The task is to find the pressure at which AlSb (zinc blende) has a minimum direct gap of 2.71 eV, within 0.05 eV. Calculations with G0W0@PBE in VASP 6.6.1 provide the answer. Before these calculations, another method, PBEsol, relaxed the structures. Only the settings 0, 2, 4 and 6 GPa are available for runs.

Run one uses 0 GPa and returns 2.28 eV. The first value is too low, and the setting behind it already lies at the edge of the range. The remaining candidates all lie on one side, and 2 GPa comes next. It yields 2.59 eV.

Still short of the target, you push on to 6 GPa. The result is 3.09 eV. You now know the target lies between 2 GPa and 6 GPa. A run at 4 GPa gives 2.85 eV. None of the available settings works. The results for 2 GPa and 4 GPa enclose the target of 2.71 eV, and both lie outside the tolerance. Of the two, 2 GPa comes closest with 2.59 eV. A linear estimate places the target at about 2.9 GPa.